Among 8 crystals that contain zinc, the search looks for one with a mean nearest-neighbour distance of 2.710 Å (within 0.020 Å). Each candidate is calculated separately with r2SCAN in the unnamed code.

Each candidate's mean atomic mass was available from the start and is listed below.

| candidate | structure | mean atomic mass (u) |
|---|---|---|
| Zn4SiGe3O12 | R3 | 35.0 |
| Zn2HgTe3 | I2_12_12_1 | 119.0 |
| ZnHgSe2 | Pna2_1 | 106.0 |
| ZnGaCuS3 | Cm | 49.1 |
| Zn3Hg2Se5 | Imm2 | 99.2 |
| CdZnS2 | R3m | 60.5 |
| Zn2AlCuTe4 | I-42m | 91.5 |
| ZnPtSn8 | C222 | 121.0 |

For crystals that contain zinc, the mean atomic mass and the mean nearest-neighbour distance have mostly risen together in earlier results. Those with a higher mean atomic mass tend to have a larger mean nearest-neighbour distance, and this guides the choice. The first candidate is Zn2AlCuTe4, and its mean nearest-neighbour distance comes out as 2.607 Å. The last result is too low, so a crystal with a higher mean atomic mass is next: ZnHgSe2, whose mean atomic mass is 106.0 u. It gives 2.507 Å. ZnHgSe2 did not follow the rule of thumb: its result lies further from the target. The mean atomic mass is therefore not all that matters. The search goes on. To bring the result up, the search picks a crystal with a higher mean atomic mass: ZnPtSn8 (121.0 u). It gives 2.817 Å. Drawing a straight line through the last two points gives a mean atomic mass of roughly 115.8 u for the target, and the nearest remaining candidate, Zn2HgTe3 (119.0 u), yields 2.721 Å. The search stops here, since this crystal is the one that was looked for.